### A search over crystals of space group C2/m that contain sulfur for a chosen value of volume per atom

The question is which of 14 crystals of space group C2/m that contain sulfur reaches a volume per atom of 25.469 Å³, within 0.500 Å³. We answer it by calculating one candidate after the other with r2SCAN in VASP.

For every candidate the mean atomic mass is known beforehand, and we list it below.

\begin{tabular}{lr}
\hline
candidate & mean atomic mass (u) \\
\hline
Ge4SeS3 & 58 \\
ZrHfNb2S8 & 59 \\
Cd8Se5S3 & 87 \\
Li2ScBiS4 & 50 \\
KAu3S2 & 116 \\
TiSn3Te4S4 & 87 \\
Mg3Te2S & 60 \\
Ta2S5 & 75 \\
HfTiSn2S8 & 60 \\
RbCr5S8 & 43 \\
Cd6Te3Se2S & 104 \\
Mg3Zn2Hg3S8 & 66 \\
CsRbCu2S4 & 59 \\
Pb4Te2SeS & 149 \\
\hline
\end{tabular}

Among crystals of space group C2/m that contain sulfur, a higher mean atomic mass has mostly gone together with a larger volume per atom in earlier results, and this guides our choice. The first candidate is KAu3S2, and its volume per atom comes out as 26.350 Å³. Too high, then, and so the next candidate should have a lower mean atomic mass. We take Cd8Se5S3 (87 u) and find 22.070 Å³. By a straight-line estimate, we want a mean atomic mass of about 110 u. The remaining candidate closest to this is Cd6Te3Se2S, at 104 u, and it gives 25.552 Å³. This value is within the tolerance, so this crystal is the one we wanted.